To find the share of Se replaced by Te at which ZnSe (zinc blende) attains a longitudinal speed of sound of 4.4 km/s, within 0.1 km/s, we performed a series of PET-OMAD-S calculations with UPET. Since runs are possible only at 0, 25, 50, 75 and 100 %, the answer is restricted to these values.

At 75 %, the initial run gives 3.8 km/s. The result lies below the target. Because one run alone does not indicate the direction of change, we carried out a second calculation at 100 %, which yields 3.7 km/s. Since the change went the wrong way, the following run was placed on the opposite side, at 25 %. It gives 4.1 km/s. Although the change went the right way, it was too small, and the next calculation was therefore made further on, at 0 %. It yields 4.3 km/s. The result is thus within the tolerance, and the search concluded after four runs in total.